Using VASP and PBE+D3(BJ), the maximum zone-centre phonon frequency without LO shift of 8 crystals of space group P2/m is calculated one candidate at a time until a value of 259.18 cm⁻¹ within 6.00 cm⁻¹ is found. Earlier calculations give the volume per atom of every candidate, as listed in the following table.

```
candidate  volume per atom (Å³)
TaSbBr8                   31.30
CaCdCl4                   26.14
Sb4Te5Se                  30.63
GeSeS                     20.84
CaCdBr4                   30.40
NbGaS4                    19.44
CaCdI4                    37.35
HfSnSe2S2                 23.81
```

A trend is known from earlier results for crystals of space group P2/m: a larger volume per atom mostly goes with a lower maximum zone-centre phonon frequency without LO shift. It is applied here to guide the choice.

The search starts with HfSnSe2S2, which gives 303.26 cm⁻¹.

With the result too high, CaCdCl4 is calculated next, as its volume per atom of 26.14 Å³ is larger. The value obtained is 262.76 cm⁻¹.

This crystal is therefore the one sought, and the search ends after two runs.